Calculations with GLLB-SC in GPAW, one candidate at a time, are used to find which of 14 crystals of space group Pm has a minimum direct gap of 2.97 eV, within 0.10 eV. These calculations start from structures that had already been relaxed with PBEsol. The following table gives the known mean atomic mass of each candidate.

```
candidate,mean atomic mass (u)
Al3Ga2InAs6,65
SiGe5N8,36
Zn2AlGa2InO8,39
Zn4SeS3,55
Ga3AlN4,37
Al3InN4,31
TiWO5,45
Si4GeSnN8,30
GaAl3N4,26
GaAlN2,31
YAl2Ga4InN8,41
Mg4ZnCdAs4,57
WSiO5,42
Al2In2SeS3,57
```

For crystals of space group Pm, earlier results suggest that the minimum direct gap tends to be smaller when the mean atomic mass is higher. We let this guide the search.

Starting with Si4GeSnN8, we find a minimum direct gap of 4.71 eV. Since the value is too high, we look for a higher mean atomic mass. TiWO5, at 45 u, gives 3.01 eV. We have found the crystal we were looking for, which ends the search.